Calculations with PBE, run in FLEUR MaX-R8.1, are made one candidate at a time to find which of 13 crystals that contain lithium reaches a band gap of 2.899 eV, within 0.200 eV. The crystal structures had been relaxed with r2SCAN before these calculations. Already available for all candidates is the mean atomic mass, shown in the table.

| candidate | mean atomic mass (u) |
|---|---|
| Li2InPb (Heusler) | 83.97 |
| LiAgCl2 (R-3m) | 46.43 |
| Li2Se (antifluorite) | 30.95 |
| LiF (rock salt) | 12.97 |
| Li2Te (antifluorite) | 47.16 |
| LiCd3 (P6_3/mmc) | 86.04 |
| Li2O (antifluorite) | 9.96 |
| LiMg2Ag (Heusler) | 40.86 |
| NaLi3Cl4 (Pm-3m) | 23.20 |
| Li2O3 (Pn-3m) | 12.38 |
| LiHgCl3 (cubic perovskite) | 62.78 |
| LiYGe (P6_3mc) | 56.16 |
| LiI (rock salt) | 66.92 |

Within crystals that contain lithium, those with a higher mean atomic mass have mostly shown a smaller band gap in earlier results, and this guides the search.

1. For Li2InPb, the first candidate, the calculated band gap is 0.000 eV.
2. To bring the value up, the search moves to a lower mean atomic mass. With 56.16 u, LiYGe is chosen, and it gives 0.000 eV.
3. This is too low, so a crystal with a lower mean atomic mass is tried next: Li2Se, whose mean atomic mass is 30.95 u. It gives 2.969 eV.

This crystal is the one that was looked for, and the search ends here.